The task is to find the share of Al replaced by Ga giving AlInO3 (R32) a lattice parameter a of 5.3063 Å, to within 0.0050 Å. Runs are done with PBE in VASP. The available settings are limited to 0, 25, 50, 75 and 100 %.

The first result, at 75 %, is 5.3175 Å.
The value is too high. With one run the direction is unknown, so we try 50 %, which gives 5.2904 Å.
Neither 50 % nor 75 %, adjacent among the available settings, comes within tolerance of the target, although 5.3063 Å lies between their results. The nearer one is 75 % (5.3175 Å). Interpolating linearly, the target would be reached at about 65 %.